# Which of the crystals of space group P3m1 has the wanted basal-plane lattice thermal conductivity at 300 K

Which of 11 crystals of space group P3m1 has a basal-plane lattice thermal conductivity at 300 K of 14 W/(m K), within 2 W/(m K)? The basal-plane lattice thermal conductivity at 300 K is calculated with PBEsol in VASP, one candidate at a time.

For each candidate the transverse speed of sound is already known from earlier calculations:

```
candidate	transverse speed of sound (km/s)
Al2AsP	3.653
Ga3InSb2As2	2.355
Cd3TeS2	1.692
Ga3AsP2	3.297
MgCdHgSe3	1.605
Al2GaInSb4	2.266
ZnCd2Te3	1.677
AlGaBAs3	3.277
ZnCd2S3	2.103
MgCdTe2	1.599
GaB2As3	3.702
```

Earlier results for crystals of space group P3m1 show that those with a higher transverse speed of sound mostly have a higher basal-plane lattice thermal conductivity at 300 K. This guides the choice.

We begin with ZnCd2Te3. Its basal-plane lattice thermal conductivity at 300 K comes out as 5 W/(m K).

The result is below the target. We therefore turn to a crystal with a higher transverse speed of sound, namely ZnCd2S3 (2.103 km/s), and obtain 9 W/(m K).

This is too low, so the next candidate should have a higher transverse speed of sound: Ga3InSb2As2, with 2.355 km/s. It gives 15 W/(m K).

This crystal meets the target of 14 W/(m K) within the tolerance, so it is the one we wanted.